The aim is to find, among 15 crystals of space group P31c, one with a volume per atom of 10.242 Å³ to within 0.700 Å³. Candidates are calculated one after another using PBEsol in VASP 6.6.1. Each candidate's mean atomic mass, known beforehand, is given in the following table.

| candidate | mean atomic mass (u) |
|---|---|
| Ge3N4 | 39 |
| AlGa2Ag3S6 | 57 |
| Ge3As4 | 74 |
| Si3Ge3N8 | 30 |
| Sn3N4 | 59 |
| Zr3Si3N8 | 34 |
| Si3As4 | 55 |
| Ge3Sb4 | 101 |
| KAlGeO4 | 29 |
| Si3P4 | 30 |
| Si3N4 | 20 |
| KAlSnO4 | 36 |
| Mg3SiGe2N6 | 28 |
| Ge3P4 | 49 |
| Si3Sb4 | 82 |

For crystals of space group P31c, earlier results indicate that the volume per atom is mostly larger where the mean atomic mass is higher. This trend guides the choice.

For the first candidate, Mg3SiGe2N6, the volume per atom comes out as 11.587 Å³.

Too high a result leads to Si3N4, a candidate with a lower mean atomic mass (20 u). The calculation gives 10.532 Å³.

With this value inside the tolerance, the search is complete after two runs.